### Ir (fcc): setting the density of states near the Fermi level by adjusting the thickness of a film with (311) faces

The question was at which thickness of a film with (311) faces the density of states near the Fermi level of Ir (fcc) reaches 0.78 states/eV per atom, to within 0.01 states/eV per atom. I've tried to answer it with HSE06 calculations in the unnamed code. The structures had already been relaxed with r2SCAN before any of these calculations. We can run at 3.5, 6.9, 10.4 and 13.9 Å, but not at anything in between or beyond those.

A first calculation at 6.9 Å came out at 0.89 states/eV per atom.

Since the result is above the target and one run says nothing about the direction, I ran a second calculation at 10.4 Å, which came to 0.81 states/eV per atom.

Still short of the target, though heading the right way, so I pushed on to 13.9 Å and got 0.78 states/eV per atom.

That falls within the tolerance, so no further runs were needed.